PBE calculations in VASP are used to find the biaxial strain in the (10-10) plane at which Ti3V2Si3 (P6_3/mcm) has a volume per atom of 15.024 Å³, to within 0.040 Å³. The available settings are -1.5, 0, +1.5 and +3 %, and no runs can be made at other values.

At -1.5 % the calculation gives 14.124 Å³. The last result is too low, and stretching a crystal usually gives it more volume. The next run therefore uses +1.5 % and gives 14.705 Å³. A straight line through the last two runs reaches the target at about +3.1 %. Nearest available setting: +3 %, giving 15.013 Å³. This is within the tolerance, so the search ends.

All runs described above are listed below in the order in which they were made.

| strain (%) | volume per atom (Å³) |
|---|---|
| -1.5 | 14.124 |
| 1.5 | 14.705 |
| 3 | 15.013 |